Calculations with rSCAN in VASP, carried out for one candidate at a time, are used to find which of 9 crystals that contain germanium has a band gap of 1.64 eV within 0.20 eV. All structures had been relaxed with PBEsol prior to the calculations reported here.

The table below lists the candidates together with their known mean atomic mass.

```
candidate  structure  mean atomic mass (u)
Si3GeO8         Pmmm                    24
Ru2SiGe         P2_1                    76
Si3Ge3N8          Pm                    30
SiGe2Pb         P3m1                    95
SiGe             R3m                    50
SiGeO4        P6_3mc                    27
GeSn              Pm                    96
ZrGe2           Cmcm                    79
HfNiSiGe          Pm                    84
```

Among crystals that contain germanium, a higher mean atomic mass has in earlier results mostly gone together with a smaller band gap, and the selection follows this relation.

The first candidate is Ru2SiGe, with a band gap of 0.21 eV. This is too low, so a crystal with a lower mean atomic mass is taken next: SiGe, whose mean atomic mass is 50 u. It gives 0.73 eV. The value lies below the target. The search therefore moves to Si3Ge3N8, with a lower mean atomic mass of 30 u, and obtains 3.82 eV. The search ended without a match. The results so far and the rule that guided the search place the wanted crystal at a mean atomic mass between 30 u and 50 u, but none of the untried candidates lies in that range. The closest result was that of SiGe, at 0.73 eV.